The search covers 10 crystals that contain aluminium. The goal is a Young's modulus of 78.76 GPa within 7.00 GPa, calculated for each candidate in turn with PBE in CP2K.

Previous calculations supply the formation energy of all candidates, listed below.

```
candidate,structure,formation energy (eV/atom)
Al4AsP3,P-43m,-0.618
AlBO3,R-3c,-2.673
Al2InSbP2,P3m1,-0.336
AlIn2N3,P-3m1,-0.081
AlPt3,Cu3Au type,-0.694
Ti2AlGa,Cmmm,-0.448
Hf2AlGa,Cmmm,-0.434
Al2GaAsP2,Imm2,-0.545
Al3Ga2InP6,P31m,-0.509
Al2CuAg,P2/m,-0.045
```

Earlier results for crystals that contain aluminium show that a higher formation energy mostly goes with a lower Young's modulus. We use this to choose the next candidate.

The search begins with Al3Ga2InP6. The calculation yields a Young's modulus of 113.22 GPa.

To bring the value down, you take Al2InSbP2, with a higher formation energy (-0.336 eV/atom), and obtain 86.06 GPa.

Too high, so you choose AlIn2N3, whose formation energy is higher at -0.081 eV/atom. The calculation gives 260.64 GPa.

The result for AlIn2N3 moves away from the target, against the rule of thumb, so the formation energy is not all that counts. The search continues. Since the value exceeds the target, Al2CuAg comes next, with a higher formation energy of -0.045 eV/atom. It gives 78.79 GPa.

That matches the target of 78.76 GPa, and the search ends after four runs.